To find a crystal among 9 crystals that contain strontium whose formation energy is -0.5665 eV/atom, within 0.0900 eV/atom, we run SevenNet-0 calculations in SevenNet for one candidate at a time.

Earlier calculations provide the volume per atom of each candidate, and we list these values here.

| candidate | structure | volume per atom (Å³) |
|---|---|---|
| SrCaTi2O6 | I4mm | 12.3 |
| BaSrO4 | P4/mmm | 16.0 |
| Sr2NbSnO6 | I4/m | 13.8 |
| SrLi2TaNbO7 | I4mm | 12.3 |
| SrPtRu | Imma | 19.9 |
| Ba3SrIn4O10 | P1 | 17.3 |
| BaSrHfSnO6 | P2/m | 14.4 |
| Sr3Nb2O8 | R-3m | 16.4 |
| Ba6Sr6Pb4SO3 | Fmm2 | 33.1 |

In earlier results for crystals that contain strontium, the volume per atom and the formation energy mostly rise together, those with a larger volume per atom having a higher formation energy. We follow this trend in choosing.

1. The first candidate is Sr2NbSnO6, and its formation energy comes out as -2.4999 eV/atom.
2. That falls short, so a crystal with a larger volume per atom is next. For SrPtRu, with a volume per atom of 19.9 Å³, we find -0.2770 eV/atom.
3. From a linear estimate based on the last two candidates, a volume per atom of about 19.1 Å³ should meet the target. The nearest remaining crystal is Ba3SrIn4O10, with 17.3 Å³, and its result is -2.1063 eV/atom.

Here the search comes to an end without success. According to the guiding rule and the values computed so far, the wanted crystal should have a volume per atom from 17.3 Å³ to 19.9 Å³, but no untried candidate lies in that range. The nearest result was that of SrPtRu, -0.2770 eV/atom.